Search across 12 point defects in crystals that contain nitrogen. Target defect formation energy: 1.31 eV ± 0.30 eV. Each candidate is run with PET-OMat-S in UPET. Maximum shift of a host atom of the candidates, from earlier calculations:

```
candidate  crystal structure                                                                                defect  max. shift of a host atom (Å)
AlIn2N3               Cmc2_1                                                          Al vacancy, cell of 23 atoms                          0.363
Zr3Ge3N8                  C2                                            Ge vacancy (site 2 of 2), cell of 27 atoms                          1.082
Ta2NbN3               Pmc2_1                                                          Nb vacancy, cell of 23 atoms                          0.146
Al2InN3                 P3m1                                            Al vacancy (site 4 of 4), cell of 35 atoms                          0.397
TaWMo2N4                P2/m                                      W-on-Mo antisite (site 1 of 2), cell of 32 atoms                          0.013
Ga2InN3                 P3m1                                            Ga vacancy (site 1 of 4), cell of 35 atoms                          0.369
Zr3N4                  Fd-3m                                            Zr vacancy (6-fold site), cell of 27 atoms                          0.237
Mg2SiSnN4                I-4                                            Mg vacancy (site 1 of 2), cell of 31 atoms                          0.230
TaNbN2                 P-3m1  N vacancy (next to 6 Nb), +1.2% biaxial strain in the (0001) plane, cell of 31 atoms                          0.031
HfTi5N6                 C2/m                                                      H interstitial, cell of 25 atoms                          0.133
ZrHfTi2N4               Pmmm                                   N vacancy (next to 2 Hf and 4 Ti), cell of 31 atoms                          0.108
Ga3AlN4                 P3m1                                                          Al vacancy, cell of 31 atoms                          0.237
```

Among point defects in crystals that contain nitrogen, earlier results link a larger maximum shift of a host atom to a higher defect formation energy in most cases. The search uses this to pick the next candidate. The Al vacancy in Ga3AlN4 is run first and gives 8.61 eV. Result too high. Next candidate the W-on-Mo antisite in TaWMo2N4, maximum shift of a host atom 0.013 Å, smaller than before. Result 0.46 eV. From a linear estimate, the target lies at a maximum shift of a host atom of about 0.036 Å. The N vacancy in TaNbN2 has 0.031 Å and yields 1.95 eV. After three runs, the search stops here. The trend in the results and the search rule place the wanted maximum shift of a host atom between 0.013 Å and 0.031 Å, and no untried crystal has a value there. The nearest was the N vacancy in TaNbN2's, at 1.95 eV.